Maximum zone-centre vibration frequency of Ga2C3N6 (R-3c) as a function of share of Ga replaced by In

PBEsol calculations in the unnamed code locate the share of Ga replaced by In that gives Ga2C3N6 (R-3c) a maximum zone-centre vibration frequency of 2230 cm⁻¹, within 1 cm⁻¹. The available runs cover 0, 25, 50, 75 and 100 % and no settings in between.

The first run, at 0 %, gives 2233 cm⁻¹.

The search opens at the extreme end of the range, and the result there is too high. That leaves settings on one side only. We run 25 % next and obtain 2230 cm⁻¹. That result meets the tolerance, and the search ends after two runs.